Searching crystals of space group R-3m that contain nickel for a target density

The goal is a density of 9.5 g/cm³, within 0.2 g/cm³, among 10 crystals of space group R-3m that contain nickel. Each candidate is calculated in turn, using MACE-MPA-0 in MACE. The table below lists the mean atomic mass of each candidate, which is already known.

```
candidate   mean atomic mass (u)
Nb2NiIrSi2                 82.15
TiNiSi4                    36.48
ZrNiSi4                    43.71
Mn2GaTlNi4                 77.34
HfNiSi4                    58.25
MgNi4O8                    29.77
MnCoNi6                    58.25
AlNi2Cu4Pt                 74.20
InCo4Ni2Sb                 73.71
CoNiSi4                    38.33
```

For crystals of space group R-3m that contain nickel, earlier results mostly pair a higher mean atomic mass with a higher density. Candidates are picked with this in mind. For MgNi4O8, the first candidate, the result is 4.8 g/cm³. With the result too low, we turn to InCo4Ni2Sb, which has a higher mean atomic mass (73.71 u). Result: 9.5 g/cm³. That matches the target of 9.5 g/cm³, and the search among crystals stops here.